For W2MoSi6 (C222), we search for the biaxial strain in the (001) plane that brings the strain normal to the plane to 0.31 %, allowing a deviation of 0.06 %. All runs use PBEsol in the unnamed plane-wave code. Only the following settings are available for runs: -1, -0.5, +0.5 and +1 %.

A first calculation at +0.5 % yields -0.32 %.

Our current result is too low. We know that a crystal that is stretched in a plane usually gets thinner across it, and this tells us to move to -0.5 %. There the value is 0.32 %.

That is within the tolerance, and the search is complete.

If we interpolate between the runs, we find that 0.31 % itself would be reached near -0.484 %.